We search 8 crystals of space group P4/mmm for one with a volume per atom of 23.4 Å³ (to within 0.4 Å³), calculating candidates one by one with PBE+D2 in Quantum ESPRESSO 7.5. For all candidates, the mean atomic mass is known in advance:

```
candidate,mean atomic mass (u)
ScTiCu2,55
ScAlN2,25
YScN2,40
Mg2TeSe,64
V2CN,32
YInN2,58
YAlN2,36
LiAsSe2,60
```

For crystals of space group P4/mmm, earlier results suggest that the volume per atom is mostly larger where the mean atomic mass is higher, and the search follows this trend.

The first candidate is V2CN, with a volume per atom of 8.8 Å³.

The result is below the target. Next is Mg2TeSe, with a higher mean atomic mass of 64 u, giving 23.5 Å³.

That matches the target of 23.4 Å³, so this is the crystal sought.